### Reaching a target volume per atom in AlInO3 (R32) by varying the strain along [0001] under uniaxial stress

Goal: a volume per atom of 10.622 Å³ for AlInO3 (R32), within 0.009 Å³, by choosing the strain along [0001] under uniaxial stress. Method: r2SCAN, run in VASP. Runs are available only at 0, +0.75, +1.5 and +2.25 %.

First run: at +1.5 %, the result is 10.638 Å³.

At this point the value is too high. A known fact helps here: stretching a crystal usually gives it more volume. It points the search toward 0 %. The value for 0 % is 10.552 Å³.

The results at 0 % and +1.5 % bracket the target. We try +0.75 %, which lies between them. The result is 10.595 Å³.

The target, 10.622 Å³, falls between the results for +0.75 % and +1.5 %. These two settings are neighbours. Neither run comes within the tolerance. +1.5 % is closest, with 10.638 Å³. Linear interpolation puts the target at about +1.22 %.